Volume per atom of Zn2GaAgO4 (P2/m) as a function of pressure

We asked at which pressure the volume per atom of Zn2GaAgO4 (P2/m) reaches 10.98 Å³, to within 0.02 Å³, and answered this with PBE+D3 calculations in SIESTA. The setting can take only the values 0, 2, 4 and 6 GPa, and no other values were available for the calculations.

At 0 GPa, the first calculation yields 11.46 Å³. Our value is too high. We know that pressure lowers the volume per atom, so the next setting to try is 4 GPa, and it yields 11.15 Å³. The linear estimate based on the last two runs is about 6.2 GPa. At 6 GPa, the nearest setting available, the result is 10.99 Å³. This is within the tolerance, so the search is complete.

Each run mentioned in the text appears in the table below, arranged in the order of calculation.

| pressure (GPa) | volume per atom (Å³) |
|---|---|
| 0 | 11.46 |
| 4 | 11.15 |
| 6 | 10.99 |